The aim is to find, among 13 crystals that contain germanium, one with a minimum direct gap of 2.37 eV, give or take 0.07 eV. Candidates are calculated one by one with PBE in VASP 6.6.1.

The mean atomic mass of each candidate is already known and is listed below.

\begin{tabular}{lrr}
\hline
candidate & structure & mean atomic mass (u) \\
\hline
ZrGeO4 & P-42\_1m & 38 \\
Zn2GeO3 & P3m1 & 42 \\
Hf5GeN8 & Pm & 77 \\
Rb2GeS3 & C2/m & 57 \\
GeO2 & C222\_1 & 35 \\
HfGeO4 & I4\_1md & 53 \\
MgCd2GeO4 & Amm2 & 48 \\
TiGeO4 & P-42\_1m & 31 \\
Sc2Ge2Te3S2 & Cm & 76 \\
Si5GeSn2 & Pm & 56 \\
Zr2PdPtSiGe & Pmm2 & 97 \\
Li8GePbO8 & Amm2 & 26 \\
Cd2SiGeO6 & R3 & 42 \\
\hline
\end{tabular}

The choice is guided by a trend seen earlier for crystals that contain germanium: those with a higher mean atomic mass tend to have a smaller minimum direct gap.

1. The search opens with GeO2, and the result is 3.26 eV.
2. Too high, so the next pick has a higher mean atomic mass. That is Rb2GeS3, at 57 u, and it comes out at 2.29 eV.
3. Joining the last two results with a straight line suggests a mean atomic mass near 55 u. Among those left, Si5GeSn2 is nearest with 56 u. It comes out at 0.41 eV.
4. The result for Si5GeSn2 moved away from the target, against the rule of thumb, so mean atomic mass is not all that counts. The search goes on. Since the value falls short, we turn to ZrGeO4, with a lower mean atomic mass of 38 u. The result is 2.34 eV.

This crystal meets the target, so the search is done.